This search goes through 16 crystals that contain tin until one reaches an effective electron mass of 0.397 mₑ within 0.020 mₑ. Calculations use PBE in GPAW, one candidate at a time. The geometries used here were relaxed with PBEsol in a separate step. Previous calculations provide the minimum direct gap of every candidate, as listed below.

\begin{tabular}{lrr}
\hline
candidate & structure & minimum direct gap (eV) \\
\hline
SiSnS4 & I-4 & 2.270 \\
Ca2HfSnO6 & P4/mmm & 3.327 \\
Cs6ZnSnSe6 & Cm & 1.560 \\
Si2SnC3 & Imm2 & 1.123 \\
CsRbSnF6 & P3m1 & 5.629 \\
Si2SnO6 & C222 & 3.345 \\
Zn3CdSiSnO8 & R3m & 1.162 \\
SnF2 & P2\_12\_12\_1 & 3.750 \\
SnC2O6 & C222 & 2.257 \\
HfZn2SnO6 & R3 & 2.756 \\
HfSnO4 & P-4m2 & 2.145 \\
LiAlSn2O6 & R3 & 2.758 \\
CaCu2SnSe4 & I-42m & 0.361 \\
Si5SnC6 & R3 & 2.634 \\
Cd3SnTeSe3 & P3m1 & 0.712 \\
SrTi2SnO6 & Amm2 & 1.917 \\
\hline
\end{tabular}

Earlier results for crystals that contain tin show that those with a larger minimum direct gap mostly have a larger effective electron mass. This guides the choice of the next candidate. For Zn3CdSiSnO8, the first candidate, the calculated effective electron mass is 0.233 mₑ. Below the target, so the search turns to a larger minimum direct gap. HfSnO4, at 2.145 eV, yields 0.296 mₑ. From a linear estimate, the target lies at a minimum direct gap of about 3.721 eV. Among the candidates left, SnF2 is closest with 3.750 eV, giving 0.662 mₑ. The last two results, on a straight line, reach the target at a minimum direct gap of about 2.588 eV. We take Si5SnC6 (2.634 eV), the nearest remaining, and get 0.390 mₑ. This is the crystal the search was looking for.